For MgO (rock salt), we look for the biaxial strain in the (111) plane that brings the in-plane stress to -3.0 GPa, to within 0.6 GPa, using rigid-ion Morse calculations in LAMMPS. Runs can be done only at -1.6, -0.8, +0.8 and +1.6 %, and at no other settings.

Run one is at -1.6 % and comes out at -5.9 GPa.

-0.8 % comes next, because the value is too low and more stretching needs more tensile stress. This run gives -2.8 GPa.

This result is within tolerance, and the search is done.

By interpolation, the setting for exactly -3.0 GPa would be about -0.852 %.